At which share of Ca replaced by Mg does the volume per atom of Ca3N2 (R-3c) come to 15.1 Å³, within 0.3 Å³? This is answered by PBEsol calculations carried out in the unnamed code. Only 0, 33.3, 50, 83.3 and 100 % are supported as settings for new runs.

At 83.3 %, a value of 12.9 Å³ is obtained. Too low. A second run at 50 % is needed to establish the direction and gives 14.9 Å³. This is within the tolerance, and the search ends.